Using VASP at the PBEsol level, we search for the share of Ge replaced by Ti at which Ge2N2O (Cmc2_1) attains a shear modulus of 48 GPa, to within 1 GPa. No settings other than 25, 50, 75 and 100 % were included in the calculations.

A first run is performed at 75 % and gives 30 GPa.

With the result too low and only one point available, the trend cannot be inferred, so we also calculate at 25 %, obtaining 48 GPa. The result agrees with 48 GPa to within the tolerance, so the search ends here, after two runs in total.